Among 12 crystals that contain lanthanum, a crystal with a shear modulus of 41.3 GPa, within 3.0 GPa, was sought. Candidates were calculated one after another with MACE-MPA-0 in MACE 0.3.16. Before the search, the formation energy of each candidate was known from earlier calculations. The values were these.

| candidate | formation energy (eV/atom) |
|---|---|
| BaLa2ZrO6 (P2_1/c) | -3.296 |
| La3BiCl4O4 (I4mm) | -2.845 |
| LaO (rock salt) | -3.010 |
| LaYCu2O4 (P2/m) | -2.481 |
| LaFePS (P4/nmm) | -1.097 |
| NaLaTa2O6 (Fm-3m) | -2.883 |
| LaYGe2O7 (C2) | -2.762 |
| LaTiAlPbO6 (P4_2/mmc) | -2.914 |
| LaAsO4 (I4_1/amd) | -2.560 |
| La4Te3SO4 (Cm) | -2.557 |
| LiLaCdP2 (Pmmm) | -0.743 |
| La4Hf3TiO14 (R-3m) | -3.694 |

For crystals that contain lanthanum, earlier results showed that the shear modulus was mostly lower where the formation energy was higher. The search made use of this.

1. La4Te3SO4 was calculated first and gave 20.3 GPa.
2. This was too low, so a crystal with a lower formation energy came next: BaLa2ZrO6, with -3.296 eV/atom. It gave 39.1 GPa.

The result matched the target of 41.3 GPa within the tolerance, so this crystal was the one sought.